### Ionisation energy screening across films that contain zinc

The aim is to find, among 12 films that contain zinc, one with an ionisation energy of 5.91 eV (tolerance 0.06 eV). Each candidate is calculated in turn with PBEsol in GPAW 26.7.0. All calculations use structures relaxed previously with PBE. Earlier calculations give the following band gaps for the candidates:

```
candidate        crystal structure                     film  band gap (eV)
ZnHgBiBr(11-20)               P3m1                    7.0 Å          0.651
Zn4TeS3(10-10)                   –  13 Å, Te at the surface          0.730
ZnTe(110)              zinc blende                   13.1 Å          1.479
Na2ZnSnSb2(100)                  –   9 Å, Sn at the surface          0.240
Zn2SeS(010)                 Pmc2_1                   20.5 Å          1.524
Zn3Te2S(010)                    Cm                   18.9 Å          1.084
Zn2Cd3S5(010)                   Cm                    6.0 Å          1.927
ZnS(11-20)                wurtzite                    7.7 Å          2.564
ZnO(10-10)                wurtzite                   11.4 Å          0.852
ZnCdHgTe3(010)                   –   9 Å, Te at the surface          1.093
ZnCdSe2(11-20)                P3m1                    8.4 Å          1.653
ZnCdTe2(11-20)                 R3m                    4.5 Å          2.280
```

In films that contain zinc, the band gap and ionisation energy have mostly moved together in earlier results: a larger band gap, a higher ionisation energy. That is used to pick the next candidate.

ZnCdHgTe3(010) first: 5.13 eV. Below target, so the next candidate has a larger band gap: Zn2Cd3S5(010) at 1.927 eV. It gives 6.00 eV. From a straight-line estimate the target should lie at a band gap of about 1.841 eV. Next is ZnCdSe2(11-20) (1.653 eV), giving 5.88 eV. That is close enough to 5.91 eV to be within the tolerance, so this crystal is the one sought.